Calculations with PBE in SIESTA are used to find, among 9 crystals that contain germanium, a crystal whose minimum direct gap equals 2.86 eV to within 0.10 eV. Only one candidate is calculated at a time. For each candidate, the mean nearest-neighbour distance has been obtained in earlier calculations. These values are collected in the table below.

```json
[
  {"candidate": "ZrSiGe2", "structure": "R3m", "mean nearest-neighbour distance (Å)": 2.4982},
  {"candidate": "HfGeO4", "structure": "F-43m", "mean nearest-neighbour distance (Å)": 1.7929},
  {"candidate": "Mg3Si2Ge2SnN8", "structure": "P1", "mean nearest-neighbour distance (Å)": 1.8969},
  {"candidate": "Ge2SnN4", "structure": "Pm", "mean nearest-neighbour distance (Å)": 1.9061},
  {"candidate": "GeO2", "structure": "P6_322", "mean nearest-neighbour distance (Å)": 1.7701},
  {"candidate": "GeSnN2", "structure": "R3m", "mean nearest-neighbour distance (Å)": 1.9873},
  {"candidate": "K2GeBr6", "structure": "P2_1/c", "mean nearest-neighbour distance (Å)": 2.7264},
  {"candidate": "Zr2SiGeO8", "structure": "I-4", "mean nearest-neighbour distance (Å)": 1.8136},
  {"candidate": "GeSnO4", "structure": "Cmmm", "mean nearest-neighbour distance (Å)": 1.9717}
]
```

For crystals that contain germanium, a larger mean nearest-neighbour distance has been found in earlier results to go mostly with a smaller minimum direct gap, and the selection was guided accordingly. For K2GeBr6, the first candidate, the minimum direct gap is calculated to be 0.80 eV. As the value falls short of the target, a candidate with a smaller mean nearest-neighbour distance is chosen, namely ZrSiGe2 (2.4982 Å), which yields 0.44 eV. The result for ZrSiGe2 moved away from the target, contrary to the rule of thumb, so the mean nearest-neighbour distance alone does not determine the outcome. The search is continued. Since the value is too low, the search moves to a smaller mean nearest-neighbour distance. For GeSnO4, with 1.9717 Å, 0.45 eV is obtained. A crystal with a smaller mean nearest-neighbour distance is required because the result lies below the target. GeO2, with a mean nearest-neighbour distance of 1.7701 Å, is calculated next and gives 2.84 eV. This is within the tolerance of the target, 2.86 eV, and this crystal is therefore identified as the one sought. The search ended after four runs.